Using HSE06@PBE in GPAW 26.7.0, we searched for the thickness of a film with (11-20) faces at which the minimum direct gap of ZnS (P6_3mc) came to 3.606 eV, within 0.030 eV. The crystal structures used here had been relaxed beforehand with PBE. Because runs were possible at 3.8, 5.8, 7.7 and 9.6 Å only, the search was restricted to this set of settings.

A first run was made at 3.8 Å. It gave 4.119 eV. The value from the first run was too high, and that run had been made at one end of the range of settings. This left only settings on one side, and of these 7.7 Å was run next, giving 3.691 eV. The last step had gone in the right direction but not far enough, so the next run was at 9.6 Å, further on. This gave 3.595 eV. This result was close enough to the target of 3.606 eV, and the search was stopped after three runs.